## Thickness of a film with (101) faces as a means to set the minimum direct gap of ZrO2 (P4_2/nmc)

For ZrO2 (P4_2/nmc), the minimum direct gap is to reach 4.288 eV, within 0.003 eV. The thickness of a film with (101) faces needed for this is found with r2SCAN calculations in VASP. Runs are available only at 5.9, 8.8, 11.8 and 14.7 Å.

At 5.9 Å, the first run gives 4.436 eV. Too high a result at the end of the range leaves only one direction open. The first run gave such a result. The next run therefore uses 11.8 Å. It yields 4.287 eV. That is within the tolerance, so no further run is needed.